The search covers 13 crystals that contain barium. Target: an effective electron mass of 0.709 mₑ, within 0.030 mₑ. Each run is one PBE calculation in SIESTA 5.4.2 for one candidate. Before these calculations, the structures had been relaxed with PBEsol. We already know the minimum direct gap of every candidate from earlier calculations. Here they are.

| candidate | structure | minimum direct gap (eV) |
|---|---|---|
| Ba2TiPbO6 | Amm2 | 1.142 |
| BaSrTi2O6 | I4mm | 1.835 |
| BaSrZrPbO6 | F-43m | 2.402 |
| Ba3SrZr2Hf2O12 | I4mm | 3.318 |
| BaCdSbF | P4/nmm | 0.377 |
| BaHfAl2O6 | R32 | 3.330 |
| BaSn2PbO6 | Pm | 0.894 |
| Ba3Nb2PbO9 | P-3m1 | 2.178 |
| BaZrAl2O6 | P4/mmm | 2.145 |
| Ba2CaWO6 | I4/m | 2.957 |
| Ba2SiO4 | Pnma | 4.980 |
| BaLa2ZrO6 | P2_1/c | 2.519 |
| BaHf2PbO6 | Pm | 3.965 |

We use a trend from earlier results. In crystals that contain barium, the effective electron mass is mostly larger when the minimum direct gap is larger.

1. We calculate Ba3SrZr2Hf2O12 first. It gives 0.488 mₑ.
2. Since the result is too low, we choose a crystal with a larger minimum direct gap. This is Ba2SiO4, at 4.980 eV. Its result is 0.689 mₑ.

The result is within the tolerance of the target. We have found the crystal.